What we want is the biaxial strain in the (001) plane at which Be2C (antifluorite) has a strain normal to the plane of -0.151 %, give or take 0.020 %. To find it, we run PBEsol calculations in VASP 6.6.1. The runs available to us cover -3, -1.5, +1.5 and +3 %, and nothing in between.

Our first run is at +1.5 %, and it returns -0.087 %.

With the value too high, and given that a crystal that is stretched in a plane usually gets thinner across it, the next setting to try is +3 %. It gives -0.153 %. Here the result is inside the tolerance, and the search is done after two runs.